Among 13 crystals that contain oxygen, which one reaches a mean nearest-neighbour distance of 2.0717 Å, within 0.0200 Å? Candidates are calculated one by one with PBEsol in Quantum ESPRESSO. Each candidate's mean atomic mass is already available and listed here.

<table>
<tr><th>candidate</th><th>mean atomic mass (u)</th></tr>
<tr><td>KNaH2O2 (Pm)</td><td>16</td></tr>
<tr><td>MgZnCdO3 (P1)</td><td>42</td></tr>
<tr><td>LaSb5O12 (R-3m)</td><td>52</td></tr>
<tr><td>BaSrTi2O6 (I4mm)</td><td>42</td></tr>
<tr><td>ZnIn2SnO6 (P-6m2)</td><td>51</td></tr>
<tr><td>HfTi3O8 (P-4m2)</td><td>38</td></tr>
<tr><td>HfSnO4 (P2_1/c)</td><td>60</td></tr>
<tr><td>Ge2CO6 (C222)</td><td>28</td></tr>
<tr><td>Al3GaO6 (R3)</td><td>25</td></tr>
<tr><td>Al2CO (P-6m2)</td><td>20</td></tr>
<tr><td>TiO2 (Pbcn)</td><td>27</td></tr>
<tr><td>Zr3Si2O10 (C2/m)</td><td>33</td></tr>
<tr><td>Zn5CdO6 (P3m1)</td><td>45</td></tr>
</table>

Among crystals that contain oxygen, a higher mean atomic mass mostly goes with a larger mean nearest-neighbour distance, at least in earlier results. That is a useful guide here.

First up is Al2CO, which gives 1.9940 Å. That is too low, so a crystal with a higher mean atomic mass comes next: Al3GaO6, whose mean atomic mass is 25 u. It gives 1.8740 Å. Against expectation, Al3GaO6 lands further from the target, which shows that mean atomic mass isn't the only factor. With the last result too low, HfTi3O8 follows (mean atomic mass 38 u, which is higher), and it gives 1.9335 Å. The value falls short, so the choice falls on Zn5CdO6, which has a higher mean atomic mass of 45 u. It gives 1.9804 Å. From a linear estimate, the target should be near a mean atomic mass of 59 u. Among the remaining crystals, HfSnO4 (60 u) is closest and gives 2.0678 Å. With that, the search is over, since this crystal meets the target within tolerance.